The question is which of 12 crystals of space group C2/m reaches a volume per atom of 17.4 Å³, with a tolerance of 0.7 Å³. Candidates are calculated individually with MACE-MPA-0 in MACE 0.3.16. The mean atomic mass is already known for every candidate and is listed below.

```
candidate	mean atomic mass (u)
Ga2AsP	61.34
TlAg3Se2	114.32
CuRu	82.31
Pb5Te2Se3	152.81
Nb2As3P	73.59
Pd3Sn4	113.44
ZrTi2MoGe4	71.68
HfTi2NbO8	41.26
NiPd	82.56
Li2CdSiO4	27.30
Ge3SnTe4	105.88
Mg6ZnCdO8	28.23
```

For crystals of space group C2/m, earlier results link a higher mean atomic mass with a larger volume per atom in most cases. Candidates are picked on that basis. Pb5Te2Se3 is calculated first and gives 32.3 Å³. The result is too high, so the next candidate has a lower mean atomic mass: Nb2As3P, at 73.59 u. It gives 17.6 Å³. This crystal is the one that was looked for, and the search ends here.